**The pressure at which TaCuAg2Te4 (P-42m) reaches a given lattice parameter c**

The question here is what pressure brings the lattice parameter c of TaCuAg2Te4 (P-42m) to 5.9608 Å, within 0.0200 Å. Runs with r2SCANh in the unnamed plane-wave code are used to find it. Within this data set, results can only be looked up at 0, 1.5, 3 and 6 GPa.

A first run is made at 0 GPa. It gives 6.0479 Å.

So far the value is too high. It is known that pressure usually shortens the lattice parameters. This points to 1.5 GPa as the next setting, and the run there gives 5.9474 Å.

Since this falls within the tolerance, the search is complete.